A search among crystals that contain tantalum for a given Young's modulus

Among 15 crystals that contain tantalum, one with a Young's modulus of 345.64 GPa, within 20.00 GPa, is sought. Calculations with PET-MAD-S 1.6 in UPET are run one candidate at a time.

Earlier calculations report the mean nearest-neighbour distance for all candidates. The values are collected in the following table.

| candidate | structure | mean nearest-neighbour distance (Å) |
|---|---|---|
| TaGe | I4_1md | 2.6220 |
| Ti2TaNbSi8 | Pm | 2.4903 |
| TaNbBi2 | Imm2 | 2.8662 |
| TaCu3S4 | I-42m | 2.2933 |
| Ta2W2CN3 | Fmm2 | 2.2034 |
| TaNb2Mo3 | P4/mmm | 2.7937 |
| TaNb7 | I4/mmm | 2.8641 |
| ZrTaN2 | P-6m2 | 2.2253 |
| TaMoSiC | R3m | 2.2700 |
| TaNb2VN4 | Pmm2 | 2.1790 |
| TiTaW6 | Pmmm | 2.7524 |
| Ti2TaGe6 | C222 | 2.6391 |
| Ta2Nb4N3 | C2/m | 2.1539 |
| Zr3TaC4 | Pm-3m | 2.3231 |
| Ti4TaW3C4 | Cm | 2.0999 |

Earlier results for crystals that contain tantalum show a trend. Those with a larger mean nearest-neighbour distance mostly have a lower Young's modulus. We use this to guide the choice. TaNbBi2 is the first candidate. It gives 164.80 GPa. The result is below the target. The next choice is Ti2TaNbSi8, with a smaller mean nearest-neighbour distance of 2.4903 Å. It gives 235.35 GPa. This is under the target. Next is ZrTaN2, with a smaller mean nearest-neighbour distance of 2.2253 Å. The result is 438.44 GPa. The last two results, on a straight line, put the target near 2.3464 Å in mean nearest-neighbour distance. The nearest remaining candidate, Zr3TaC4 (2.3231 Å), gives 380.15 GPa. The screening stops here with no hit. By the guiding rule and the data so far, the mean nearest-neighbour distance of the wanted crystal should lie between 2.3231 Å and 2.4903 Å. Among the untried candidates, none has a mean nearest-neighbour distance in this window. The closest value came from Zr3TaC4: 380.15 GPa.